# Finding the biaxial strain in the (0001) plane that gives KBrO3 (R3m) the wanted volume per atom

We looked for the biaxial strain in the (0001) plane at which the volume per atom of KBrO3 (R3m) comes to 17.264 Å³, give or take 0.020 Å³. All runs were done with PBE+D3 in GPAW. The available runs cover -3, -2, -1 and 0 %, and nothing in between or beyond.

A first calculation at 0 % comes out at 17.584 Å³.

So far the result is too high. We know that stretching a crystal usually gives it more volume, so the search moves to -2 %. That run gives 17.320 Å³.

Since the last step helped but not enough, we push on to -3 %, which gives 17.220 Å³.

Neither -3 % nor -2 % gives a result within the tolerance, although the target of 17.264 Å³ lies between them and no setting sits in between. The best available is -3 %, which gives 17.220 Å³. Drawing a straight line between the two results, the target would be reached at roughly -2.6 %.